Searching among crystals of space group R32 for a crystal with a chosen formation energy

Target for this search: a formation energy of -0.76 eV/atom, within 0.10 eV/atom, among 10 crystals of space group R32. Candidates are calculated in turn with r2SCAN in VASP. Earlier calculations already provide mean nearest-neighbour distance for all candidates, summarised in this table.

| candidate | mean nearest-neighbour distance (Å) |
|---|---|
| SrTi2B2O7 | 1.5855 |
| TaW2N3 | 2.2023 |
| MgAl2SnO6 | 1.9069 |
| KBe2BO3F2 | 1.5906 |
| TaMo2N3 | 2.1916 |
| Cr3Mo3Sn2 | 2.5286 |
| Mo3P2C | 2.3502 |
| Nb3Ga2W3 | 2.6020 |
| RbBe2BO3F2 | 1.6039 |
| CsBe2BO3F2 | 1.6226 |

Guiding the choice is a rule from earlier results for crystals of space group R32: a larger mean nearest-neighbour distance mostly comes with a higher formation energy.

Starting with Cr3Mo3Sn2, the calculation gives 0.29 eV/atom. Too high. Next is TaW2N3, whose mean nearest-neighbour distance of 2.2023 Å is smaller, with a result of -0.56 eV/atom. From the last two results, a straight line points to a mean nearest-neighbour distance of about 2.1255 Å. Closest to that is TaMo2N3, with 2.1916 Å, which gives -0.75 eV/atom. This crystal is the one that was looked for, and the search ends here.